Among 10 crystals that contain aluminium, one with a maximum zone-centre phonon frequency without LO shift of 781 cm⁻¹ is wanted, to within 9 cm⁻¹. The maximum zone-centre phonon frequency without LO shift is obtained for each candidate in turn with PBEsol, using the unnamed plane-wave code. For each candidate, the mean nearest-neighbour distance is already known from previous calculations and is tabulated below.

| candidate | structure | mean nearest-neighbour distance (Å) |
|---|---|---|
| AlGa4Co5 | P4/mmm | 2.45 |
| Al3Ga2AsP4 | R3m | 2.37 |
| Na2AlGaS4 | I-4 | 2.39 |
| ScAlBi2O6 | P4/mmm | 2.06 |
| Al2S3 | Cc | 2.23 |
| AlGaBi2 | P3m1 | 2.74 |
| Ti2AlRu | P3m1 | 2.62 |
| Al2Mo | P6/mmm | 2.58 |
| AlInC | half-Heusler | 2.50 |
| Al3GaIn2P6 | P3m1 | 2.39 |

The choice is guided by earlier results for crystals that contain aluminium: within that group, those with a larger mean nearest-neighbour distance mostly show a lower maximum zone-centre phonon frequency without LO shift. The first candidate is AlGaBi2, with a maximum zone-centre phonon frequency without LO shift of 283 cm⁻¹. The result is below the target, which points to a crystal with a smaller mean nearest-neighbour distance. Al2S3, whose mean nearest-neighbour distance is 2.23 Å, gives 497 cm⁻¹. That falls short, so the next candidate is ScAlBi2O6, with a smaller mean nearest-neighbour distance of 2.06 Å. The calculation gives 787 cm⁻¹. The crystal sought has therefore been found, after three runs.